The aim is to set the biaxial strain in the (001) plane so that Zn13Fe (C2/m) reaches an in-plane stress of 1.2 GPa, to within 0.2 GPa. Calculations with MACE-MPA-0 in MACE 0.3.16 are used for this. We can only run the calculations at -2, -1, +1 and +2 %.

At -1 %, the starting point, the value is -1.2 GPa.

The result so far is too low. Physics gives a guide here: more stretching needs more tensile stress. Following it, we choose +1 % and obtain 1.1 GPa. This meets the target of 1.2 GPa. We stop here.